Our target is a Young's modulus of 43 GPa, with a tolerance of 7 GPa. The candidates are 12 crystals of three elements. We compute their Young's moduli one by one with SevenNet-l3i5 in SevenNet 0.13.0.

The table lists the mean nearest-neighbour distance of each candidate. These values come from earlier calculations.

| candidate | structure | mean nearest-neighbour distance (Å) |
|---|---|---|
| Zr7NbC4 | R3m | 2.2532 |
| HfTi2N3 | P-3m1 | 2.1672 |
| VGaO4 | Cmmm | 1.9038 |
| SrMg4Ti | P-6m2 | 2.9785 |
| CoPd2Rh | C2/m | 2.6831 |
| MgGaN | P4/nmm | 2.0400 |
| ThSO | P4/nmm | 2.5996 |
| La4BiSb | Cmmm | 3.3151 |
| YScAl4 | Pmma | 2.8663 |
| Lu2Zr2O7 | Fd-3m | 2.1449 |
| Hf7NbC4 | R3m | 2.2319 |
| Ru4Si3Ge | Pm | 2.4465 |

Among crystals of three elements, a larger mean nearest-neighbour distance mostly goes with a lower Young's modulus. This is known from earlier results. It helps us choose the next candidate. The search begins with ThSO, which gives 146 GPa. This is too high. So we choose a crystal with a larger mean nearest-neighbour distance: La4BiSb, with 3.3151 Å. It gives 42 GPa. The value matches the target within the tolerance. This crystal is the one sought, found after two runs.